We look for a crystal among 11 crystals that contain oxygen with a band gap of 4.656 eV. A result within 0.200 eV counts. Each candidate is calculated on its own with r2SCAN in VASP.

Below is the formation energy of each candidate. These numbers are from earlier calculations.

| candidate | structure | formation energy (eV/atom) |
|---|---|---|
| VW3O8 | Cmmm | -2.2502 |
| GaCd2AuO4 | Aem2 | -1.0795 |
| SrSnO3 | R-3c | -2.5111 |
| IrMoO5 | Pmma | -1.4418 |
| CaMg3O4 | Pm-3m | -2.9255 |
| LiNbO2 | P6_3/mmc | -2.6677 |
| Na2CdSe2O6 | R-3m | -1.3402 |
| Si3SnO8 | P1 | -2.5954 |
| Zr2HfGeO8 | Amm2 | -3.1907 |
| Mg3ZnSi2O8 | R-3m | -2.8623 |
| Lu2ScNbO7 | Cm | -3.5712 |

Among crystals that contain oxygen, a higher formation energy mostly goes with a smaller band gap. This is known from earlier results. It guided my choice.

The search begins with IrMoO5. Its band gap is 0.000 eV. The value is too low, so the next crystal needs a lower formation energy. We try Lu2ScNbO7 (-3.5712 eV/atom) and get 4.499 eV. This is within the tolerance of the target. So this is the crystal we were looking for.